At what strain along [001] under uniaxial stress does the volume per atom of Cd2SeS (P-4m2) reach 27.083 Å³ within 0.006 Å³? Runs with PET-MAD-S 1.6 in UPET 0.3.1 settle this. Calculations are available only at -1, 0, +1 and +2 %, so the answer must be chosen from these settings.

The search begins at 0 % with a value of 27.039 Å³. Because stretching a crystal usually gives it more volume, a value that is too low calls for a move to +1 %. That setting gives 27.081 Å³. With this result inside the tolerance, the search stops.